Target: a strain normal to the plane of -1.967 % for YAlN2 (P3m1), within 0.300 %. Variable: biaxial strain in the (0001) plane. Method: LDA in CP2K 2026.2. Runs are available only at -3, -1.5, +1.5 and +3 %.

Run 1 at -1.5 % yields 1.646 %. A crystal that is stretched in a plane usually gets thinner across it. With the value too high, the next run uses +1.5 % and gives -1.815 %. This is within tolerance. The search ends.